To locate the biaxial strain in the (111) plane giving a minimum direct gap of 5.86 eV (within 0.01 eV) for KF (rock salt), a series of PBE calculations was run in VASP 6.6.1. The grid of settings comprised 0, +1.2, +2.4 and +3.6 % only.

A first calculation was made at +2.4 % and gave 5.78 eV. The value was too low. To establish which way to proceed, a second run was carried out at 0 %, with the result 5.94 eV. From the last two points, a linear estimate put the target at roughly +1.2 %. The closest setting, +1.2 %, was used next and gave 5.86 eV. This lay close enough to the target of 5.86 eV, and the search stopped after three runs.

In the order of execution, the runs described in this section were as follows.

| strain (%) | minimum direct gap (eV) |
|---|---|
| 2.4 | 5.78 |
| 0 | 5.94 |
| 1.2 | 5.86 |